Here I determine the pressure at which CuSbS2 (R3m) reaches a lattice parameter a of 3.659 Å, within 0.010 Å, by calculation with r2SCAN in VASP. I can only carry out calculations at 0, 2, 4 and 8 GPa and at no other setting.

I start at 0 GPa, which gives 3.743 Å. 2 GPa is the next setting I try, because the value is too high and pressure usually shortens the lattice parameters. It yields 3.655 Å. The result lies within the tolerance, and I end the search.